## Density among crystals of two elements

Here the target is a density of 7.7 g/cm³, within 0.4 g/cm³. There are 11 crystals of two elements to choose from. We work through them one at a time with PBEsol in VASP.

The mean atomic mass of each candidate is known in advance. Here it is.

| candidate | mean atomic mass (u) |
|---|---|
| Mg3Ni (Cu3Au type) | 32.9 |
| ZrCd3 (I4/mmm) | 107.1 |
| LaGe2 (I4_1/amd) | 94.7 |
| RuP2 (Immm) | 54.3 |
| PdRh5 (P-3m1) | 103.5 |
| Fe3Rh (Fm-3m) | 67.6 |
| WP (wurtzite) | 107.4 |
| AgHg (CsCl type) | 154.2 |
| MoS (NiAs type) | 64.0 |
| Si5Ge3 (P-4m2) | 44.8 |
| Mg7Zn (P-6m2) | 29.4 |

For crystals of two elements, earlier results link mean atomic mass and density. Where the mean atomic mass is higher, the density is mostly higher too. That steers the search.

The first candidate is Mg7Zn. Its density comes out at 2.3 g/cm³.

Too low. The next candidate should have a higher mean atomic mass. We take Fe3Rh (67.6 u), which gives 9.2 g/cm³.

The last two results, joined by a straight line, point to a mean atomic mass of roughly 59.3 u. Next: MoS (64.0 u), result 7.6 g/cm³.

So this crystal is the one sought. We stop here.